To find the strain along [100] under uniaxial stress that brings the mean nearest-neighbour distance of MgCu2SiSe4 (Pmn2_1) to 2.3726 Å (within 0.0004 Å), I ran a series of PET-OMat-S calculations with UPET 0.3.1. You can't pick an arbitrary value here. Runs are possible only at -4.5, -3, -1.5 and 0 %.

Starting at 0 %, the run gives 2.3780 Å.

The value so far is too high. Since stretching a crystal usually moves its atoms apart, the next setting to try is −3 %, and that gives 2.3727 Å.

The result is within the tolerance around the target, which ends the search after two runs.